Among 12 crystals of space group Cm that contain sulfur, a crystal with an effective electron mass of 0.741 mₑ ± 0.030 mₑ is sought. Candidates are calculated one after another using GPAW at the PBE level.

Values of minimum direct gap from earlier calculations are given for all candidates in the following table.

| candidate | minimum direct gap (eV) |
|---|---|
| ZnCdHg2S4 | 0.4 |
| Mg2Hg3Te4S | 0.3 |
| CuAu2TeS3I | 0.8 |
| Li2P2Te3S3 | 1.3 |
| ZnCdSeS | 1.0 |
| Hf2Pt2SeS7 | 0.8 |
| Rb2Na2Se3S3 | 0.5 |
| Cs2Rb2Se3S3 | 1.1 |
| AlGa2InS6 | 1.0 |
| Cd2SeS | 0.7 |
| Na2P2Te3S3 | 1.2 |
| Rb2K2Se3S3 | 1.0 |

For crystals of space group Cm that contain sulfur, earlier results indicate that the effective electron mass is mostly larger where the minimum direct gap is larger. The candidates are chosen on this basis. A first calculation for Cd2SeS gave an effective electron mass of 0.087 mₑ. To bring the value up, the next pick had a larger minimum direct gap. It was Li2P2Te3S3, whose minimum direct gap was 1.3 eV, and the result was 0.723 mₑ. This is within the tolerance of the target, so this crystal is the one sought, and the search was ended after two runs.